**Which thickness of a hydrogen-capped film with (110) faces gives the target ionisation energy in Si (diamond)**

Runs in Quantum ESPRESSO 7.5 with WC are used to find the thickness of a hydrogen-capped film with (110) faces at which the ionisation energy of Si (diamond) comes to 4.68 eV, to within 0.01 eV. Before these calculations, each structure was relaxed using PBEsol. The available settings are 5.8, 7.7, 9.6 and 11.5 Å, and no others.

The first run, at 5.8 Å, gives 4.84 eV. Since the first run sat at the edge of the available settings and its value was too high, the remaining settings all lie on one side. Of these, 7.7 Å is tried next and gives 4.74 eV. The last step went the right way but not far enough. Next is 11.5 Å, which gives 4.65 eV. With the target between the results at 7.7 Å and 11.5 Å, the run at 9.6 Å comes next and gives 4.68 eV. This lies close enough to the target of 4.68 eV, and the search stops after four runs.